Which of 10 crystals that contain iron has a net spin moment per atom outside the frozen 4f shells of 0.94 μB, to within 0.04 μB? To answer this, the net spin moment per atom outside the frozen 4f shells is calculated for one candidate at a time, with PBE in VASP 6.6.1. Earlier calculations give the volume per atom for every candidate, as set out in the following table.

```json
[
  {"candidate": "Tb12Cd3Fe2 (I4/mmm)", "volume per atom (Å³)": 27.44},
  {"candidate": "Nd2Fe3CoSi4 (P-4m2)", "volume per atom (Å³)": 15.67},
  {"candidate": "Dy2Ga2Fe (C2/m)", "volume per atom (Å³)": 20.89},
  {"candidate": "Er6Fe16Si7 (Fm-3m)", "volume per atom (Å³)": 13.84},
  {"candidate": "TbFe4Sb12 (Im-3)", "volume per atom (Å³)": 22.66},
  {"candidate": "ErAl8Fe4 (I4/mmm)", "volume per atom (Å³)": 14.53},
  {"candidate": "Ho3Al2Fe6 (Im-3m)", "volume per atom (Å³)": 16.41},
  {"candidate": "TbFe11Mo (Imm2)", "volume per atom (Å³)": 12.97},
  {"candidate": "Sm10Cd3Fe (P6_3/mmc)", "volume per atom (Å³)": 29.53},
  {"candidate": "ErFe4Si2 (Pnnm)", "volume per atom (Å³)": 13.39}
]
```

Since earlier results for crystals that contain iron show the net spin moment per atom outside the frozen 4f shells mostly to be smaller when the volume per atom is larger, the candidates are chosen with this in mind.

Starting with TbFe4Sb12, we obtain a net spin moment per atom outside the frozen 4f shells of 0.06 μB.

As the result lies below the target, the next choice is TbFe11Mo, with a smaller volume per atom of 12.97 Å³. It gives 1.60 μB.

The last two results, taken on a straight line, point to a volume per atom of about 17.12 Å³. We therefore take Ho3Al2Fe6, whose volume per atom of 16.41 Å³ is nearest, and obtain 0.93 μB.

That matches the target, 0.94 μB, and the search ends here.